**La4Zr3O12 (R-3): finding the biaxial strain in the (0001) plane that gives a chosen in-plane stress**

At what biaxial strain in the (0001) plane does the in-plane stress of La4Zr3O12 (R-3) reach 1.6 GPa, within 0.3 GPa? Calculations with PBEsol in VASP 6.6.1 answer this question. Only the settings -1, -0.5, +0.5 and +1 % can be computed.

The first run, at −1 %, gives −3.5 GPa. The value so far is too low. It is known that more stretching needs more tensile stress. The next setting is therefore −0.5 %, on the side this points to. It gives −1.7 GPa.

A linear estimate from the last two runs puts the target near +0.42 %. We run at +0.5 %, the closest available setting, and obtain 1.7 GPa. The result falls within the tolerance around the target. The search is complete after three runs.